Target Young's modulus: a search over crystals that contain silicon

The aim is to find, among 12 crystals that contain silicon, one with a Young's modulus of 256 GPa (tolerance 10 GPa). Each candidate is calculated in turn with PET-MAD-S 1.6 in UPET.

Earlier calculations give the volume per atom of each candidate:

| candidate | structure | volume per atom (Å³) |
|---|---|---|
| ZrSiC2 | Pmc2_1 | 13.1 |
| Cu2HgSiS4 | I-4 | 19.3 |
| SiSnPb | Pm | 31.6 |
| SrLaAuSi3 | Amm2 | 23.0 |
| WMo3Si8 | Immm | 13.3 |
| TiNbSi2Ge2 | F222 | 15.1 |
| TaNbMoSi6 | P2 | 14.0 |
| HfTiSi4 | F222 | 15.1 |
| Si2Ge3PbN8 | C2 | 11.5 |
| Zr4Si7Ge | Cm | 17.0 |
| SiGe4SnPb2 | Amm2 | 28.4 |
| WSi2GeO8 | C2/m | 9.1 |

Among crystals that contain silicon, a larger volume per atom has mostly gone with a lower Young's modulus in earlier results. The choice follows this. We start with SiGe4SnPb2, which gives 63 GPa. Since the value is too low, we pick Zr4Si7Ge with its smaller volume per atom (17.0 Å³) and obtain 210 GPa. The last two results, joined by a straight line, suggest a volume per atom of roughly 13.4 Å³. The remaining candidate nearest to it, WMo3Si8 at 13.3 Å³, yields 410 GPa. Above the target, hence TiNbSi2Ge2 next, whose volume per atom of 15.1 Å³ is larger. Result: 255 GPa. This lies close enough to the target of 256 GPa, which makes this crystal the answer.